A target band gap among crystals of space group Cm that contain sulfur

Which crystal, of 10 crystals of space group Cm that contain sulfur, reaches a band gap of 1.6 eV, within 0.1 eV? Candidates are calculated singly with PBEsol in SIESTA 5.4.2.

Known values of the formation energy, from earlier calculations:

| candidate | formation energy (eV/atom) |
|---|---|
| Zn5CdSe2S4 | -0.67 |
| Ge2Sn2Se3S5 | -0.34 |
| Zn5CdTeSeS4 | -0.60 |
| SbAsTe2S | 0.03 |
| Al3GaTe2S4 | -0.82 |
| Cr5Te5S3 | -0.34 |
| MnZnCd2S4 | -0.65 |
| SnPb4TeS4 | -0.56 |
| ZnCu2SnSe3S | -0.33 |
| Zn6Cd2SeS7 | -0.68 |

For crystals of space group Cm that contain sulfur, earlier results link a higher formation energy to a smaller band gap in most cases, which helps pick the next candidate. The first candidate is Ge2Sn2Se3S5, with a band gap of 0.0 eV. Since the value is too low, Al3GaTe2S4 is tried next for its lower formation energy of -0.82 eV/atom. It gives 1.8 eV. The last two results, joined by a straight line, reach the target at a formation energy of about -0.77 eV/atom. Of those left, Zn6Cd2SeS7 (-0.68 eV/atom) is closest. It gives 1.6 eV. A match. Search finished after three runs.